For Ga3Sb2As3N4 (P3m1), the question is which pressure brings the mean nearest-neighbour distance to 2.150 Å, within 0.001 Å. This is answered by calculations with r2SCAN+rVV10 in VASP. Runs are limited to 0, 1, 2 and 3 GPa, and no intermediate settings are available.

The initial calculation at 0 GPa yields 2.171 Å. Physically, pressure usually brings the atoms closer together. As the value so far is too high, the next run was made with 2 GPa, which yields 2.160 Å. From the last two runs, a linear estimate puts the target at roughly 3.8 GPa. The run at 3 GPa, the nearest available setting, gives 2.150 Å. This agrees with the target of 2.150 Å within the tolerance, and the search ends after three runs.